Which of 8 crystals that contain zirconium has a density of 6.208 g/cm³, within 0.010 g/cm³? We calculate the density for one candidate at a time, with r2SCAN+D3(BJ)-ATM in the unnamed plane-wave code. The mean atomic mass of every candidate is already known. The table lists it.

```
candidate,structure,mean atomic mass (u)
ZrSnTe4,P2/m,120
Ba2ZrTiO6,Fm-3m,51
ZrTiN2,Cm,42
ZrTiN2,R-3m,42
ZrVS4,P-3m1,45
ZrTiN2,P4/mmm,42
BaZrO3,cubic perovskite,55
ZrTiN2,C2,42
```

Earlier results for crystals that contain zirconium show that those with a higher mean atomic mass mostly have a lower density. We use this to guide the choice. ZrTiN2 (R-3m) goes first. It gives 6.477 g/cm³. The result lies above the target. The next candidate needs a higher mean atomic mass. We take Ba2ZrTiO6 (51 u) and get 6.201 g/cm³. This is within the tolerance of the target, and the search stops after two runs.